## Finding the biaxial strain in the (0001) plane that gives Al2PN (R3m) the wanted bulk modulus

Which biaxial strain in the (0001) plane gives Al2PN (R3m) a bulk modulus of 119.39 GPa, within 0.40 GPa? Calculations with PBE+D3(BJ) in Quantum ESPRESSO 7.5 will tell us. Here the choice is fixed in advance: a run is possible at -2.4, -1.6, -0.8 and 0 % and at no other setting.

Our first run is at 0 %, and it returns 115.14 GPa. Because the first run used an extreme setting and undershot, every remaining candidate lies on the same side. Next up is -0.8 %, and it comes out at 119.46 GPa. Here the result is inside the tolerance, and the search is done after two runs.